This entry searches 13 crystals that contain silicon for a band gap of 5.51 eV, within 0.10 eV. Each candidate is calculated in turn with rSCAN in VASP. All calculations start from structures that had been relaxed with r2SCAN. Known values of mean atomic mass for the candidates:

| candidate | mean atomic mass (u) |
|---|---|
| Hf2TiSiO8 (Pm) | 47 |
| SnSiO4 (P321) | 35 |
| Hf2SiSnO8 (Pm) | 53 |
| ZrNi2PtSi4 (Pm) | 65 |
| WSiC2 (P3m1) | 59 |
| PdPt3Si4 (Cm) | 100 |
| W3MoSi6Ge2 (Pm) | 80 |
| Si14GePb (P-4m2) | 42 |
| HfSiO4 (Cmmm) | 45 |
| Si3GeO8 (P-4m2) | 24 |
| Si5Ge2SnC2 (R3m) | 43 |
| Zn3SiGe2C3S3 (P31m) | 42 |
| Pd4SiGe3 (Pm) | 84 |

The choice is guided by earlier results for crystals that contain silicon. In these, a higher mean atomic mass mostly comes with a smaller band gap. The first run is for PdPt3Si4. Its band gap is 0.00 eV. The value falls short. Moving to a lower mean atomic mass, the next candidate is SnSiO4 (35 u). It gives 2.93 eV. Too low. Si3GeO8 is chosen next for its lower mean atomic mass of 24 u. The result is 5.55 eV. The crystal meets the target. No further candidates are needed.